Selecting one of the films with (010) faces by its work function

Goal: a work function of 4.341 eV, within 0.050 eV. Candidates: 13 films with (010) faces. Method: LDA in GPAW, one candidate per run. From earlier calculations, the mean nearest-neighbour distance of each candidate is known:

```
candidate	crystal structure	film	mean nearest-neighbour distance (Å)
TiNbO4(010)	Cmmm	10.0 Å	1.9129
TaSiGe(010)	Fdd2	4.4 Å	2.5265
Pt3Se4S2(010)	Cm	5.6 Å	2.3661
Ni2SiGe(010)	P2_1/m	8.4 Å	2.2454
TiSiGe(010)	Fdd2	8.5 Å	2.5280
Ti2TaSi2Ge(010)	–	8 Å, Ta at the surface	2.5112
ZrTiSi2(010)	P2_1/m	7.3 Å	2.4754
HfTiGe2(010)	Amm2	3.8 Å	2.6447
Ti2Si2GeC(010)	–	8 Å, C at the surface	2.3335
TaVF(010)	Cm	4.6 Å	2.0662
TiSi(010)	Pnma	5.4 Å	2.4166
CaSn(010)	Cmcm	5.6 Å	3.0582
LiMg2Sn(010)	Cm	5.0 Å	2.9098
```

In films with (010) faces, mean nearest-neighbour distance and work function mostly move in opposite directions: a larger mean nearest-neighbour distance goes with a smaller work function. Earlier results show this, and we use it here.

For Ti2TaSi2Ge(010), the first candidate, the work function is 4.087 eV.

This is too low. So the next crystal should have a smaller mean nearest-neighbour distance. We take TiSi(010), with mean nearest-neighbour distance 2.4166 Å. It gives 4.332 eV.

This meets the target. TiSi(010) gives 4.332 eV. The search took two runs.